Goal: a minimum direct gap of 3.15 eV ± 0.04 eV for MgGeO3 (R32), by varying the pressure. Calculations: PBE, Quantum ESPRESSO. The available settings are 0, 2, 4 and 8 GPa, and no others.

The run at 0 GPa comes out at 2.86 eV. With the extreme setting the value is too low, which leaves settings on one side only. 2 GPa comes next and gives 2.96 eV. A linear estimate puts the target at about 5.8 GPa, so 4 GPa is next and gives 3.05 eV. The last two runs, joined by a straight line, point to about 6.2 GPa. At 8 GPa, the closest available, the result is 3.23 eV. The target 3.15 eV lies between the results for 4 GPa and 8 GPa, but neither is within the tolerance. Closest is 8 GPa, with 3.23 eV. A straight line between the two reaches the target at about 6.2 GPa.